Among 10 crystals of three elements, the aim was to find one with a minimum direct gap of 1.03 eV within 0.10 eV. The minimum direct gap was calculated for one candidate at a time with PBEsol in PySCF. The geometries used here were taken from earlier relaxations with LDA.

The search was guided by the known mean atomic mass of each candidate, given in the table below.

```
candidate                  mean atomic mass (u)
K4CdP2 (R-3m)                             47.25
CsCaH3 (cubic perovskite)                 35.20
SnSiO4 (Cmmm)                             35.13
Zn5HgS6 (P3m1)                            59.99
GaAl3N4 (P3m1)                            25.84
CsPbBr3 (I4/mcm)                         115.96
YInN2 (P3m1)                              57.94
Zn5HgSe6 (P3m1)                           83.44
Y2SO2 (P-3m1)                             48.37
Zn5HgTe6 (P3m1)                          107.76
```

The choice was guided by earlier results for crystals of three elements, in which a higher mean atomic mass mostly went with a smaller minimum direct gap.

The initial candidate, K4CdP2, gave a minimum direct gap of 1.15 eV. The value was above the target. A crystal with a higher mean atomic mass, Y2SO2 at 48.37 u, was calculated next and yielded 3.29 eV. The result for Y2SO2 moved away from the target, against the rule of thumb, so the mean atomic mass did not determine the outcome by itself. The search continued. As the last result was too high, the search moved to a higher mean atomic mass and took Zn5HgTe6 (107.76 u), giving 0.75 eV. The next candidate, Zn5HgSe6, was chosen for its lower mean atomic mass of 83.44 u, because the previous value was too low. It gave 0.36 eV. The result of Zn5HgSe6 did not follow the expected trend and moved away from the target. This indicated that the mean atomic mass did not account for everything, and the search proceeded. The next candidate, Zn5HgS6, was chosen for its lower mean atomic mass of 59.99 u, because the previous value was too low. It gave 0.97 eV. This crystal was therefore the one sought, and the search ended.